For In2Ag3Au (P-6m2), I want to know at which pressure the density equals 11.992 g/cm³ to within 0.040 g/cm³. I run VASP with PBEsol at a series of settings to find out. I can only run calculations at the following settings: 0, 2, 4 and 8 GPa.

I started at 4 GPa, which gives 11.621 g/cm³. The value so far was too low. Since pressure raises the density, I moved to 8 GPa, on the side this points to, and obtained 11.972 g/cm³. This meets the target: at 8 GPa the result is 11.972 g/cm³, after two runs in total.